**Target effective hole mass among crystals that contain silicon**

We search 12 crystals that contain silicon for an effective hole mass of 1.250 mₑ within 0.050 mₑ. The effective hole mass of each candidate is calculated separately with PBEsol in SIESTA.

The table below gives the band gap of each candidate. All values come from earlier calculations.

| candidate | structure | band gap (eV) |
|---|---|---|
| Si7Ge3 | Imm2 | 0.4 |
| Ti5Pt5Si2Ge3 | R3m | 0.9 |
| Cd2SiSnP4 | I-4 | 1.2 |
| TiSiC2 | R3m | 1.2 |
| K2CaSiO4 | I-42m | 3.4 |
| Si2Ge3PbN8 | C2 | 1.3 |
| CdAu2SiS4 | I-42m | 0.3 |
| HfSi4C5 | I-4 | 1.7 |
| Si3N4 | P6_3/m | 4.0 |
| Ga2SiSe | I-42d | 1.0 |
| Si3Ge3N8 | R-3m | 2.5 |
| Zr2SiN4 | I-42d | 1.2 |

We rely on a trend found in earlier results for crystals that contain silicon. A larger band gap there mostly comes with a larger effective hole mass. This trend informs which candidate to try. The first calculation, for Zr2SiN4, gives 1.020 mₑ. Since the value is too low, HfSi4C5 is taken next for its larger band gap of 1.7 eV. The result is 1.259 mₑ. At 1.259 mₑ, HfSi4C5 meets the target of 1.250 mₑ, after two runs.